Goal: find the biaxial strain in the (001) plane that brings the volume per atom of La3Ni2B2N3 (I4/mmm) to 13.79 Å³, give or take 0.04 Å³. Method: PBEsol, code: Quantum ESPRESSO. Runs are possible only at -2.4, -1.2, 0, +1.2 and +2.4 %.

At 0 % the result is 13.71 Å³. The value so far is too low. Since stretching a crystal usually gives it more volume, the next setting to try is +1.2 %, which gives 13.91 Å³. Between the neighbouring settings 0 % and +1.2 % the result passes through 13.79 Å³, but neither run lands within the tolerance. The nearest is 0 % with 13.71 Å³. A straight line between the two results puts the crossing at about +0.5 %. No setting is found.